Question: which of 13 sheets that contain sulfur has an electron affinity of 5.268 eV, within 0.050 eV? Electron affinity was calculated one candidate at a time with MS2 in GPAW. All calculations use structures relaxed previously with PBE+D3(BJ).

For reference, here is the band gap of every candidate, taken from earlier calculations:

| candidate | form | band gap (eV) |
|---|---|---|
| Al2SeS | 3 layers | 1.87 |
| HfS2 | 5 layers | 1.19 |
| WS2 | 2 layers | 1.46 |
| InS | parallel, S over In | 1.71 |
| SnS2 | parallel, S over a deeper S | 1.92 |
| WMoS4 | single layer | 1.81 |
| PtS2 | parallel, S over Pt | 1.43 |
| GaS | turned 180°, S over S | 2.44 |
| HfSeS | 4 layers | 0.62 |
| GaSBr | 2 layers | 1.78 |
| MoS2 | turned 180°, S over S | 1.56 |
| Sb2S3 | 2 layers | 0.56 |
| GaInSeS | 3 layers | 1.28 |

In sheets that contain sulfur, the band gap and electron affinity have mostly moved in opposite directions in earlier results: a larger band gap, a smaller electron affinity. That is used to pick the next candidate.

The first run, for HfSeS, gives 5.343 eV. Above target, so the next candidate has a larger band gap: HfS2 at 1.19 eV. It gives 5.279 eV. That is close enough to 5.268 eV to be within the tolerance, so this crystal is the one sought.